Among 14 crystals that contain indium, I look for one with a volume per atom of 22.6 Å³, allowing 0.2 Å³ either way. Each candidate is calculated separately with GFN1-xTB in tblite 0.8.0.

The mean atomic mass of each candidate is already known and is listed below.

```
candidate     structure  mean atomic mass (u)
Al2GaInP4         I-42m                    45
Al3InSbAsP2        Pmm2                    57
Ga2InAs2P          Imm2                    73
Ga5InSbAs2P3         Pm                    69
Al2Ga3InAs6          Pm                    69
Al4In2BiAs4P       P3m1                    73
In5SbP4            Imm2                    82
Al3InAs2P2         Fmm2                    51
In7SbAs6            R3m                    98
GaIn4As2P3          R3m                    77
AlInAsP           P-4m2                    62
Ga4InAs5           Imm2                    77
In4AsN3              Cm                    72
Al3Ga4InAs8        P3m1                    67
```

I choose the next candidate using a trend from earlier results: in crystals that contain indium, a higher mean atomic mass mostly comes with a larger volume per atom. My first calculation is for Ga5InSbAs2P3, and it gives 24.2 Å³. Since the value is too high, I choose a crystal with a lower mean atomic mass, namely AlInAsP at 62 u. Its result is 23.9 Å³. The result lies above the target. Next I take Al3InSbAsP2, with a lower mean atomic mass of 57 u, and obtain 23.2 Å³. A straight line through the last two results puts the target at a mean atomic mass of about 53 u. Of the crystals left, Al3InAs2P2 comes nearest, with 51 u, and it gives 22.5 Å³. That matches the target of 22.6 Å³, and I stop after four runs.